**Setting the mean nearest-neighbour distance of AgPN2 (I-42d) through the choice of pressure**

Using the unnamed code with PBEsol, we change the pressure for AgPN2 (I-42d) until its mean nearest-neighbour distance lies within 0.0020 Å of 1.8040 Å. The available settings are 0, 4, 8, 12 and 16 GPa, and no others.

Starting point: 0 GPa, giving 1.8237 Å. The value so far is too high. Since pressure usually brings the atoms closer together, the next setting is 4 GPa, which gives 1.8128 Å.

A straight line through the last two results points to roughly 7.2 GPa. We take 8 GPa, the nearest setting available, and get 1.8029 Å. That meets the target 1.8040 Å within the tolerance. Search complete after three runs.